For Ta2NbVO10 (Pm), the strain along [001] under uniaxial stress is sought at which the transverse strain equals 0.6 % to within 0.1 %. The runs use PBE in SIESTA 5.4.2. Calculations can be done at -1.5, -0.75, +0.75 and +1.5 % and at no other setting.

A first calculation at −0.75 % yields 0.3 %.

It is known that a crystal that is stretched in one direction usually shrinks across it. With the current value too low, the search continues at −1.5 %, which yields 0.6 %. With this value the target of 0.6 % is met, and no further run is needed.